## Looking among crystals that contain antimony for one with the wanted lattice thermal conductivity at 300 K

The task is to pick out, from 13 crystals that contain antimony, a crystal whose lattice thermal conductivity at 300 K is 13.4 W/(m K) within 0.2 W/(m K). Each candidate is calculated in turn with PET-OMat-S, using UPET.

For reference, these are the transverse speeds of sound of the candidates, known from earlier calculations:

```
candidate       structure  transverse speed of sound (km/s)
InAlSb2             P-4m2                             2.154
Ga7InSb8            F-43m                             2.235
B7Sb2As2P3            R3m                             4.830
Ga3In5Sb8           I-4m2                             1.917
Al2InSb3             P3m1                             2.225
AlGaInSb3            P3m1                             2.115
Ga5In3Sb8           I-4m2                             2.045
Ga6Sb5P              Pmm2                             2.414
Ga2In2Sb3As          Pmm2                             2.059
ScPtSb       half-Heusler                             2.367
GaIn2Sb3            I-4m2                             1.903
AlIn2SbAs2             Cm                             2.283
Al3GaIn2Sb6          P3m1                             2.209
```

In earlier results for crystals that contain antimony, the ones with a higher transverse speed of sound were mostly also the ones with a higher lattice thermal conductivity at 300 K, and that guided the order of the search.

1. The first calculation, for Ga3In5Sb8, gave 7.6 W/(m K).
2. The result lies below the target. The next candidate was Ga5In3Sb8, with a higher transverse speed of sound of 2.045 km/s, and it gave 8.8 W/(m K).
3. The value is too low, so the next choice was InAlSb2, whose transverse speed of sound is higher at 2.154 km/s. It came out at 13.5 W/(m K).

That matches the target of 13.4 W/(m K) within the tolerance, so this is the crystal I was looking for. It took three runs to find it.